# Share of Se replaced by S as a control on the band gap of PtSe2 (single layer)

The task is to find the share of Se replaced by S at which PtSe2 (single layer) has a band gap of 2.493 eV, to within 0.020 eV. The calculations use HSE06 in VASP 6.6.1. Before the calculations, each structure was relaxed using PBE. The choice of settings is limited to 33.3, 66.7, 83.3 and 100 %.

A first run at 66.7 % returns 2.330 eV. Too low, but a single point does not tell the direction. The second run, at 83.3 %, gives 2.486 eV. The run at 83.3 % gives 2.486 eV and meets the target. In total the search needed two runs.